The search for a given band gap among crystals that contain thallium

The question considered here is which of 13 crystals that contain thallium reaches a band gap of 0.701 eV to within 0.070 eV. Calculations in Elk 10.4.9 with WC address it, candidate by candidate. The calculations were performed on crystal structures that had first been relaxed with PBEsol. The mean atomic mass of each candidate is already known and is listed in the following table.

| candidate | mean atomic mass (u) |
|---|---|
| InTlI2 (P4/mmm) | 143.25 |
| RbTlO2 (R-3m) | 80.46 |
| NaTlI2 (P4/mmm) | 120.29 |
| GaTlTeSe (P4mm) | 120.17 |
| CaTl (CsCl type) | 122.23 |
| MgZnTl2H6 (Fm-3m) | 50.45 |
| Tl2CdGeTe4 (I-42m) | 138.03 |
| SrTlHg2 (Heusler) | 173.30 |
| MgTl (CsCl type) | 114.34 |
| SrTl (CsCl type) | 146.00 |
| YTlSe2 (R-3m) | 112.81 |
| Tl3AsS3 (R3m) | 112.03 |
| NaTlCl2 (P4/mmm) | 74.57 |

In selecting candidates, use is made of the observation, based on earlier results for crystals that contain thallium, that a higher mean atomic mass is mostly associated with a smaller band gap.

Starting with Tl2CdGeTe4, the calculated band gap is 0.000 eV.

Since the result falls short of the target, the next candidate is chosen with a lower mean atomic mass. This is Tl3AsS3, with a mean atomic mass of 112.03 u, and its calculation yields 0.710 eV.

The result matches the target of 0.701 eV within the tolerance, so this crystal is identified as the one sought.